### Target density for MoSeS (P-3m1): scan of biaxial strain in the (0001) plane

The density of MoSeS (P-3m1) is to reach 6.32 g/cm³ within 0.02 g/cm³. The biaxial strain in the (0001) plane needed is found by calculations with PET-OMat-S+D3(BJ) in UPET. Of all settings, only -1.6, -0.8, 0, +0.8 and +1.6 % can be used for runs.

First run at 0 % gives 6.17 g/cm³.

The result is too low, and stretching a crystal usually lowers its density. The search therefore continues with -0.8 %, giving 6.24 g/cm³.

A straight line through the last two runs reaches the target at about -1.71 %. The nearest available setting, -1.6 %, gives 6.32 g/cm³.

The search is complete after three runs, as this result lies within tolerance.